Here's the question. We have 13 crystals that contain phosphorus. Which one has an effective electron mass of 0.21 mₑ, within 0.01 mₑ? We calculate the effective electron mass with r2SCAN in VASP, one candidate at a time. Each candidate has a known minimum direct gap from earlier calculations. They are listed below.

| candidate | structure | minimum direct gap (eV) |
|---|---|---|
| NaLi2LaP2 | P-3m1 | 1.49 |
| Al3P2N | P3m1 | 0.59 |
| Al8In2Sb5P5 | Cm | 0.75 |
| Si2BP | I-42d | 0.56 |
| K4ZnAsP | R3m | 1.28 |
| Sn2AsP | R3m | 1.43 |
| ZnP2 | P2_1/c | 0.98 |
| B4PN3 | Pm | 1.92 |
| AlGaIn2P4 | P-4m2 | 1.75 |
| In3As2P | Imm2 | 0.37 |
| GaIn4BP6 | Cm | 0.73 |
| AlPO4 | Pnma | 6.62 |
| Zr7P4O8 | P-1 | 1.11 |

We look at earlier results for crystals that contain phosphorus. Those with a larger minimum direct gap mostly show a larger effective electron mass. So we choose with that in mind.

Start with B4PN3. It comes out at 0.43 mₑ.

Above target. Next is Al3P2N, whose minimum direct gap is smaller, at 0.59 eV. We get 0.21 mₑ.

That is within the tolerance of the target. So we have found it, after two runs.